# Finding the biaxial strain in the (0001) plane that gives Ag3AsSe3 (R3c) a chosen minimum direct gap

We look for the biaxial strain in the (0001) plane at which Ag3AsSe3 (R3c) has a minimum direct gap of 0.939 eV, within 0.010 eV, using PBE+D3(BJ) in CP2K 2026.2. We took the structures as relaxed with PBE and did not relax them again. We can run the calculations at -3, -2, -1 and 0 %, and at no other settings.

The first run, at -2 %, gives 1.039 eV.

Too high so far, and with one point the direction is unknown. The run at 0 % gives 1.231 eV.

A linear estimate from the last two runs puts the target near -3.0 %. We run at -3 %, the closest setting available, and get 0.943 eV.

This result is close enough to 0.939 eV, so we stop here.

The table below lists every run described above, in the order in which it was made.

| strain (%) | minimum direct gap (eV) |
|---|---|
| -2 | 1.039 |
| 0 | 1.231 |
| -3 | 0.943 |